**Tuning the lattice parameter a of PbAs2O6 (P-31m) by pressure**

Here the pressure is varied until the calculated lattice parameter a of PbAs2O6 (P-31m) lies within 0.0030 Å of 4.8908 Å. All runs use PBEsol in Quantum ESPRESSO 7.5. The available settings are 0, 2.5, 5, 7.5 and 10 GPa, and runs at any other setting are not possible.

A first calculation at 0 GPa yields 4.9091 Å. The latest result is too high. The next setting is taken from the side indicated by the fact that pressure usually shortens the lattice parameters, so the search proceeds to 5 GPa, where the value is 4.8715 Å. The linear estimate from the last two runs is about 2.4 GPa. Taking the nearest available setting, 2.5 GPa, the calculation gives 4.8892 Å. Since the result falls inside the tolerance, the search is complete after three runs.